**Identifying a crystal with the required formation energy among crystals that contain tantalum**

From a set of 11 crystals that contain tantalum, a crystal with a formation energy of -1.007 eV/atom is sought, with a tolerance of 0.040 eV/atom. The formation energy is computed for one candidate at a time using PBEsol in GPAW. The following table lists the candidates and their known mean atomic mass.

<table>
<tr><th>candidate</th><th>mean atomic mass (u)</th></tr>
<tr><td>Ta3NbCr2N6 (P3)</td><td>68.65</td></tr>
<tr><td>TiTa3O8 (P2/m)</td><td>59.89</td></tr>
<tr><td>TaW2C2 (P6_3/mmc)</td><td>114.53</td></tr>
<tr><td>Ta2VC3 (I4/mmm)</td><td>74.81</td></tr>
<tr><td>Ta3CN2 (Ima2)</td><td>97.15</td></tr>
<tr><td>Ta2Co12P7 (P-6)</td><td>61.23</td></tr>
<tr><td>ZrTaV2Si4 (Pmmm)</td><td>60.80</td></tr>
<tr><td>TaAlCuPt (F-43m)</td><td>116.64</td></tr>
<tr><td>Ta2SiGe (Pmc2_1)</td><td>115.65</td></tr>
<tr><td>Ta5NbC6 (C2/m)</td><td>89.14</td></tr>
<tr><td>TaInAs (C2)</td><td>123.56</td></tr>
</table>

In earlier results for crystals that contain tantalum, those with a higher mean atomic mass have mostly shown a higher formation energy. The search makes use of this relation when selecting candidates. The first candidate is TaInAs, whose formation energy comes out as -0.037 eV/atom. Since the result exceeds the target, the next candidate should have a lower mean atomic mass. Ta5NbC6, at 89.14 u, is selected and yields -0.673 eV/atom. The straight line through the two latest results reaches the target at a mean atomic mass near 71.06 u. Ta3NbCr2N6, whose mean atomic mass of 68.65 u is the closest among those left, gives -1.000 eV/atom. With this result the search is complete after three runs. The crystal matches -1.007 eV/atom within the tolerance.